### Selection of a crystal by mean nearest-neighbour distance from crystals of three elements

This search looked for a mean nearest-neighbour distance of 2.13 Å, within 0.03 Å, among 14 crystals of three elements. The mean nearest-neighbour distance was computed candidate by candidate with HISS+SOC in the unnamed code. The mean atomic mass of each candidate was already known and is listed below.

```
candidate         mean atomic mass (u)
Nb6CN2 (P-31m)                   66.38
AlIn3Sb4 (P3m1)                 107.31
Al5As4P (Imm2)                   46.56
NbGaN2 (P3m1)                    47.66
LiGaSe2 (I-42d)                  58.65
Co2Sn3Pb (Fmm2)                 113.53
GeSeS (P4/mbm)                   61.22
Ba2IrO4 (I4/mmm)                 75.84
PbSeS (P4/mbm)                  106.08
NbAlN2 (P3m1)                    36.98
CoPdO2 (R-3m)                    49.34
BaW2O6 (C2/m)                    66.78
V6CN2 (P-31m)                    38.41
Ta6CN2 (P-31m)                  125.08
```

For crystals of three elements, earlier results indicated that the mean nearest-neighbour distance was mostly larger when the mean atomic mass was higher. Candidates were picked on that basis.

Candidate 1, NbGaN2, gave a mean nearest-neighbour distance of 1.97 Å. Too low. A higher mean atomic mass was sought, and Nb6CN2, at 66.38 u, gave 2.15 Å. It matched 2.13 Å within the tolerance, which identified it as the crystal looked for. The search took two runs.